This section describes a search among 16 crystals that contain molybdenum for a mean nearest-neighbour distance of 2.1754 Å, within a tolerance of 0.0400 Å. Each candidate was calculated in turn with r2SCAN as implemented in the unnamed plane-wave code.

For all candidates, the mean atomic mass is already known. The values are given in the following table.

```
candidate    structure  mean atomic mass (u)
V2Mo       cubic Laves                 65.94
Nb3Mo            Fm-3m                 93.67
MoSi2           P6_222                 50.71
ZrMoSiC            R3m                 56.82
Ta3Co7Mo3          R3m                 95.63
NbWMo2         Heusler                117.16
Al2PtMo         P4/mmm                 86.25
Mo2AsN           P-6m2                 70.21
W3Mo2N5          P-6m2                 81.35
Zr2MoC2N          P3m1                 52.74
AlNiWMo          F-43m                 91.37
WMoB8             Pmmn                 36.63
Al10WMo           P321                 45.80
Zr2WMoO10           Cm                 44.44
MoP2              Pa-3                 52.63
TiPt2Mo5         P-4m2                114.72
```

In earlier results for crystals that contain molybdenum, the mean atomic mass and the mean nearest-neighbour distance mostly rise together, so that a higher mean atomic mass goes with a larger mean nearest-neighbour distance. We use this to pick candidates.

1. The first candidate is TiPt2Mo5, whose mean nearest-neighbour distance comes out as 2.5411 Å.
2. Too high a value calls for a lower mean atomic mass. The next candidate is W3Mo2N5, at 81.35 u, and it gives 2.1656 Å.

That matches the target of 2.1754 Å, so this is the crystal sought, found after two runs.